Biaxial strain in the (001) plane as a control on the mean nearest-neighbour distance of TiO2 (C2/m)

Which biaxial strain in the (001) plane gives TiO2 (C2/m) a mean nearest-neighbour distance of 1.854 Å, within 0.001 Å? We answer this with PBE calculations in Quantum ESPRESSO. The answer has to come from a fixed set of settings, because runs are possible only at -1.6, -0.8, 0, +0.8 and +1.6 %.

At +1.6 %, our first run yields 1.874 Å. So far the result is too high. We know that stretching a crystal usually moves its atoms apart. This points us to +0.8 %, and the run there gives 1.869 Å. We fit a straight line to the last two runs and read off about -1.60 %. The run at -1.6 %, nearest to that, gives 1.849 Å. A linear estimate from the last two runs points to about -1.00 %. We run at -0.8 %, the closest setting we have, and get 1.856 Å. We find no setting within the tolerance. The results for -1.6 % and -0.8 % enclose the target, 1.854 Å, and -0.8 % lies closest at 1.856 Å. Drawing a straight line between the two, we estimate the target at about -1.03 %.

Here are all the runs from this section, in the order we carried them out.

| strain (%) | mean nearest-neighbour distance (Å) |
|---|---|
| 1.6 | 1.874 |
| 0.8 | 1.869 |
| -1.6 | 1.849 |
| -0.8 | 1.856 |